We want to find the thickness of a film with (100) faces at which WO3 (P4/ncc) attains an electron affinity of 7.6 eV, to within 0.1 eV. This is done with a series of calculations using PBEsol in GPAW. In answering it, we can draw only on calculations at 5.3, 7.9, 10.5 and 13.2 Å, the settings at which runs are possible.

A first calculation at 10.5 Å returns 7.2 eV. The value so far lies below the target. Since one run cannot show the direction to go, we try 5.3 Å next and obtain 5.9 eV. That step was in the wrong direction, and a run on the other side, at 13.2 Å, yields 7.6 eV. Since this is within the tolerance, no further runs are needed, and the search ends after three runs.